Target: an effective electron mass of 0.29 mₑ, within 0.01 mₑ, among 9 crystals that contain nitrogen. Each candidate is calculated separately with LDA in SIESTA 5.4.2. The crystal structures were relaxed beforehand with HSE06.

Values of the band gap from earlier calculations are given for each candidate in the table below.

```
candidate         band gap (eV)
AlHgNO (Pmma)             2.201
MgAlNO (Pmc2_1)           2.925
SiGe5N8 (Pm)              2.685
MgCN2 (R-3m)              3.728
AlCdNO (Pmc2_1)           0.800
Si3Ge3N8 (R3)             3.233
Si3Sn3N8 (C2)             1.513
Sc3Ga5N8 (I-4m2)          2.171
ZnAlNO (Pmc2_1)           2.156
```

For crystals that contain nitrogen, earlier results indicate that the effective electron mass is mostly larger when the band gap is larger. This is used to select candidates.

The first candidate is AlHgNO. Its effective electron mass comes out as 0.59 mₑ. Since the result exceeds the target, the search turns to AlCdNO, whose band gap is smaller, at 0.800 eV. Its result is 0.22 mₑ. This is too low, so a crystal with a larger band gap is next: Si3Sn3N8, with a band gap of 1.513 eV. It gives 0.29 mₑ. This is within the tolerance of the target, so this crystal is the one sought.